## Matching a set maximum zone-centre phonon frequency without LO shift within a group of crystals of space group P2/m

We search 11 crystals of space group P2/m for a maximum zone-centre phonon frequency without LO shift of 373 cm⁻¹, within 20 cm⁻¹. Each candidate needs its own calculation. These use MACE-MPA-0 in MACE.

The table below lists the candidates with their known mean atomic mass.

| candidate | mean atomic mass (u) |
|---|---|
| ZrTi7N8 | 33.65 |
| IrRu3O8 | 51.95 |
| CaAl2C2 | 23.61 |
| MgZnPb6Se8 | 122.79 |
| Al7Co2Ni5 | 42.87 |
| TiNbMo2 | 83.17 |
| NaLiV2Se4 | 55.96 |
| ZrNb2MoN4 | 53.63 |
| Nb5W | 108.06 |
| Co2PdRuSi8 | 45.84 |
| KLaZrTiO6 | 41.31 |

We know something about crystals of space group P2/m from earlier results. When their mean atomic mass rises, their maximum zone-centre phonon frequency without LO shift mostly falls. So a candidate with a higher mean atomic mass likely has a lower maximum zone-centre phonon frequency without LO shift.

The first candidate is CaAl2C2. Its maximum zone-centre phonon frequency without LO shift comes out as 849 cm⁻¹. Too high. We move to a higher mean atomic mass and choose TiNbMo2 (83.17 u). The result is 259 cm⁻¹. This is too low. So we pick a crystal with a lower mean atomic mass: NaLiV2Se4, with 55.96 u. It gives 225 cm⁻¹. NaLiV2Se4 did not behave as the rule of thumb predicts. Its result moved away from the target. The mean atomic mass is only a rough guide. We go on. We are below the target. Next is ZrTi7N8, with a lower mean atomic mass of 33.65 u. Its result is 591 cm⁻¹. A linear estimate from the last two results points to a mean atomic mass near 46.94 u. The closest remaining candidate is Co2PdRuSi8 (45.84 u). The result is 362 cm⁻¹. The tolerance is met. We have found the crystal we were looking for.